The question is which biaxial strain in the (001) plane brings the strain normal to the plane of ScInSiGeO7 (P1) to 2.29 %, within 0.20 %. Each run uses PBEsol in the unnamed plane-wave code. Only the settings -2.4, -1.2, +1.2 and +2.4 % are available for runs.

The first run, at +2.4 %, gives -2.36 %.

It is known that a crystal that is stretched in a plane usually gets thinner across it. With the current value too low, the next setting is +1.2 %, giving -1.17 %.

The last two runs, joined by a straight line, point to about -2.3 %. -2.4 % is the closest available and gives 2.40 %.

This is within tolerance of the target, 2.29 %, and the search ends after three runs.